We want to find the thickness of a film with (11-20) faces at which Cd2SeS (P3m1) has a band gap of 3.245 eV, give or take 0.040 eV. To find it, we run HSE06 calculations in VASP. For the geometry, we relied on structures that had already been relaxed with PBEsol. The available settings are limited to 4.2, 6.3, 8.4 and 10.5 Å.

The first calculation is done at 10.5 Å. It comes out at 2.518 eV. The first run already used a setting at one end of the range, and its result came out too low. That leaves only the settings on one side, so the next run uses 8.4 Å, which gives 2.714 eV. We are heading in the right direction, just not far enough yet. At 6.3 Å the result is 2.865 eV. Still short of the target, though closer. Going further, to 4.2 Å, we obtain 3.218 eV. The result is close enough to the target, so we are done after four runs.